This brief records a search for the strain along [0001] under uniaxial stress that brings the density of MgZnCdO3 (P3m1) to 5.01 g/cm³, to within 0.01 g/cm³, using PBE+D3 as implemented in SIESTA 5.4.2. Only the settings 0, +1.5, +3 and +4.5 % are accessible to the calculations.

A first calculation is made at 0 %, with the result 5.10 g/cm³. At this stage the result is too high. It is known that stretching a crystal usually lowers its density. The search therefore moves to +1.5 %, where the value is 5.08 g/cm³. The change was in the right direction but insufficient. Continuing to +4.5 % yields 5.01 g/cm³. This meets the target within the tolerance. The search concludes after three runs.